Finding the strain along [001] under uniaxial stress that gives AlP (zinc blende) a wanted mean nearest-neighbour distance

For AlP (zinc blende), we search for the strain along [001] under uniaxial stress that yields a mean nearest-neighbour distance of 2.3652 Å, allowing a deviation of 0.0006 Å. Each trial is a calculation with PBEsol in VASP. For this question we are restricted to runs at -1.5, 0, +1.5 and +3 %.

Starting at 0 %, we obtain 2.3690 Å.
The result up to this point is too high. It is known that stretching a crystal usually moves its atoms apart, so the setting has to be shifted accordingly, and with -1.5 % the calculation gives 2.3655 Å.
Since this is within the tolerance, no further runs are needed, and the search ends after two runs.